### Tuning the shortest interatomic distance of Mg2Ge (antifluorite) by shear strain ε_xy

The shear strain ε_xy required for Mg2Ge (antifluorite) to have a shortest interatomic distance of 2.738 Å, within a tolerance of 0.001 Å, is found through a series of PBEsol calculations in the unnamed plane-wave code. Calculations are available only at the settings 0, +1.14, +1.43 and +2 %.

At 0 %, the initial run gives 2.756 Å.
The value from the first run, made at the end of the available range, is too high. The search accordingly moves to the settings that remain on one side, beginning with +1.14 %, which gives 2.739 Å.
This value lies within the tolerance of the target, so the search stops here.